### Which biaxial strain in the (0001) plane gives ScZnAlO4 (R3m) the density I want

This page records a search for the biaxial strain in the (0001) plane that brings the density of ScZnAlO4 (R3m) to 4.59 g/cm³ (tolerance 0.01 g/cm³), using PET-MAD-S 1.6 in UPET. Runs are possible at -3, -2, -1 and 0 % and at no other settings.

First run: 0 %, result 4.43 g/cm³. The result so far is too low. Since stretching a crystal usually lowers its density, I moved to -1 %, which gives 4.48 g/cm³.

Drawing a straight line through the last two results puts the target near -3.2 %. So next is -3 %, giving 4.59 g/cm³. This lies within the tolerance, which ends the search after three runs.